A search of crystals of space group R3m that contain tellurium for a prescribed density

Among 16 crystals of space group R3m that contain tellurium, one is sought whose density equals 4.85 g/cm³ to within 0.08 g/cm³. Candidates are calculated in turn with r2SCAN+rVV10, using the unnamed plane-wave code. Known in advance for all candidates is the mean atomic mass, as listed here:

```json
[
  {"candidate": "GeSb2Te4", "mean atomic mass (u)": 118},
  {"candidate": "In2GeTe4", "mean atomic mass (u)": 116},
  {"candidate": "Pb2TeSe", "mean atomic mass (u)": 155},
  {"candidate": "Mg2Cd3Te5", "mean atomic mass (u)": 102},
  {"candidate": "SnPbTeS", "mean atomic mass (u)": 121},
  {"candidate": "HgZnTe2", "mean atomic mass (u)": 130},
  {"candidate": "Sc2TeSe2", "mean atomic mass (u)": 75},
  {"candidate": "Cd2TeSe", "mean atomic mass (u)": 108},
  {"candidate": "CuGeAsTe", "mean atomic mass (u)": 85},
  {"candidate": "Sc2GeTe4", "mean atomic mass (u)": 96},
  {"candidate": "CrAgTe2", "mean atomic mass (u)": 104},
  {"candidate": "NbTe2", "mean atomic mass (u)": 116},
  {"candidate": "MgCdTe2", "mean atomic mass (u)": 98},
  {"candidate": "Ge4SnTe4Se", "mean atomic mass (u)": 100},
  {"candidate": "La4Te3S3", "mean atomic mass (u)": 103},
  {"candidate": "ScGeSbTe4", "mean atomic mass (u)": 107}
]
```

Earlier results for crystals of space group R3m that contain tellurium show that those with a higher mean atomic mass mostly have a higher density. This guides the choice of candidates.

Starting with ScGeSbTe4, one obtains a density of 5.91 g/cm³. As the result exceeds the target, the next candidate should have a lower mean atomic mass. CuGeAsTe, with 85 u, gives 5.81 g/cm³. This is too high, so a crystal with a lower mean atomic mass is taken next: Sc2TeSe2, whose mean atomic mass is 75 u. It gives 4.84 g/cm³. Its value lies within the tolerance, and this crystal is accordingly the one that was sought. The search required three runs.